**Finding the pressure at which ZrHfTi2Si4 (Pmmm) reaches a target lattice parameter a**

At which pressure does the lattice parameter a of ZrHfTi2Si4 (Pmmm) reach 3.739 Å, within 0.003 Å? Calculations with r2SCAN in VASP answer this. Calculations can be done at 0, 3, 6 and 12 GPa and at no other setting.

The first value, obtained at 0 GPa, is 3.759 Å.

It is known that pressure usually shortens the lattice parameters. With the current value too high, the search continues at 6 GPa, which yields 3.723 Å.

A linear estimate from the last two runs puts the target at about 3.3 GPa. The nearest available setting, 3 GPa, gives 3.741 Å.

This agrees with 3.739 Å to within the tolerance, and the search is complete.